Out of 10 crystals that contain lead, I want one whose maximum zone-centre phonon frequency without LO shift comes to 282.8 cm⁻¹ within 7.0 cm⁻¹. The calculations use PBEsol in GPAW, and I do them for one candidate at a time.

For each candidate, the bulk modulus is known from earlier calculations:

| candidate | bulk modulus (GPa) |
|---|---|
| SnPbC2 (P-4m2) | 116.97 |
| Pb4TeSe3 (Pm-3m) | 52.23 |
| SnPbTe2 (R-3m) | 46.17 |
| SnPbTeS (R3m) | 52.74 |
| CdPbTe2 (R-3m) | 50.36 |
| Pb2SeS (Pmn2_1) | 53.28 |
| Pb6SeS5 (P-3m1) | 57.74 |
| CdPb3Te3Se (Pmmm) | 48.34 |
| TlPbI3 (cubic perovskite) | 18.21 |
| Au2Pb (cubic Laves) | 105.50 |

My choice follows a trend from earlier results for crystals that contain lead: a higher bulk modulus mostly means a higher maximum zone-centre phonon frequency without LO shift. The first candidate is Pb2SeS, with a maximum zone-centre phonon frequency without LO shift of 179.1 cm⁻¹. Below the target, so next comes Au2Pb, whose bulk modulus is higher at 105.50 GPa. It gives 190.7 cm⁻¹. Since the result is below the target, I picked a crystal with a higher bulk modulus: SnPbC2, at 116.97 GPa. It gives 591.8 cm⁻¹. I am closing this search without a match after three runs. To reach 282.8 cm⁻¹, the results and the search rule put the required bulk modulus between 105.50 GPa and 116.97 GPa, and I have no untried candidate in that interval. The nearest result came from Au2Pb, with 190.7 cm⁻¹.